### Biaxial strain in the (111) plane as a control parameter for the volume per atom of CuBr (zinc blende)

At which biaxial strain in the (111) plane does the volume per atom of CuBr (zinc blende) reach 23.8 Å³, within 0.1 Å³? This section answers the question with PBE calculations in CP2K. Calculations are available only at -1, 0, +1 and +2 %.

The first run, at 0 %, gives 24.1 Å³. It is known that stretching a crystal usually gives it more volume. Given a result that is too high, the search continued with −1 %, which gave 23.8 Å³. The search ends at −1 % with a value of 23.8 Å³, which lies within the tolerance.